At what biaxial strain in the (001) plane does the minimum optical phonon frequency of HfO2 (Pca2_1) reach 104 cm⁻¹, within 1 cm⁻¹? Calculations with PBEsol in VASP answer the question. Runs were possible at a fixed set of values, namely 0, +1, +2 and +3 %.

The search begins at 0 %, which gives 124 cm⁻¹. The first result, from an end of the range, was too high. All remaining settings lie on one side of it. The next choice is +1 %. That run returns 120 cm⁻¹. That was the right direction, just too short a step. So we push on to +2 %. The result is 114 cm⁻¹. Drawing a straight line through the last two results points to about +3.7 %. The closest setting we can use is +3 %. It gives 104 cm⁻¹. That counts as a match for 104 cm⁻¹. The search stops after four runs.